We seek the share of Ge replaced by C at which SiGe (zinc blende) has a volume per atom of 18.04 Å³, to within 0.60 Å³. The volume per atom is calculated with r2SCAN using GPAW. Consider only 0, 25, 50, 75 and 100 %, since runs at any other setting are not possible here.

Start with 50 %. The result is 15.20 Å³. Since the value is too low and one run does not fix the direction, a second point is taken at 0 %. It gives 21.45 Å³. A straight line through the last two runs reaches the target at about 27 %. The nearest available setting is 25 %, which gives 18.15 Å³. The tolerance is satisfied, and the search is complete.